## Adjusting biaxial strain in the (0001) plane to reach a chosen mean nearest-neighbour distance in Zr2CN (R-3m)

The mean nearest-neighbour distance of Zr2CN (R-3m) should come to 2.2994 Å (tolerance 0.0020 Å). The biaxial strain in the (0001) plane is varied, and each setting is calculated with PBEsol in Quantum ESPRESSO. The available settings are -1.5, -0.75, 0, +0.75 and +1.5 %, and no others can be run.

First run at 0 %: 2.3037 Å. So far the value is too high. Known from physics: stretching a crystal usually moves its atoms apart. Next run uses -1.5 % and gives 2.2875 Å.

A straight line through the last two runs reaches the target at about -0.40 %. The nearest available setting is -0.75 %, which gives 2.2956 Å. Between -0.75 % and 0 % the result passes 2.2994 Å, yet both miss the tolerance. There is no setting in between. Best available: -0.75 %, giving 2.2956 Å. By a straight line between the two, the target would be reached at roughly -0.40 %.